The question here is at which pressure the density of FeCu3Si4 (R3) reaches 6.07 g/cm³, within 0.01 g/cm³. We answer it with PBE calculations in VASP. Runs can be done at 0, 2.5, 5 and 7.5 GPa, but not at any setting in between or beyond.

A first calculation at 5 GPa yields 6.17 g/cm³. So far the value is too high. Since pressure raises the density, the next setting to try is 0 GPa, which gives 5.97 g/cm³.

From a straight line through the two latest results, the target should be reached at about 2.5 GPa. Running at 2.5 GPa, the nearest option, gives 6.07 g/cm³. That is close enough to the target of 6.07 g/cm³, so the search ends after three runs.

Here is the full list of runs, kept in the order in which we made them.

| pressure (GPa) | density (g/cm³) |
|---|---|
| 5 | 6.17 |
| 0 | 5.97 |
| 2.5 | 6.07 |